This section asks which pressure gives LiLaTi2O6 (I-42m) a lattice parameter c of 7.796 Å, within 0.002 Å, and answers it with PBE calculations in Quantum ESPRESSO. Calculations can be done at 0, 1.5, 3 and 4.5 GPa and at no other setting.

The first run, at 0 GPa, gives 7.814 Å. It is known that pressure usually shortens the lattice parameters. With the current value too high, the search continues at 1.5 GPa, which yields 7.797 Å. The result lies close enough to 7.796 Å, so the search stops after two runs.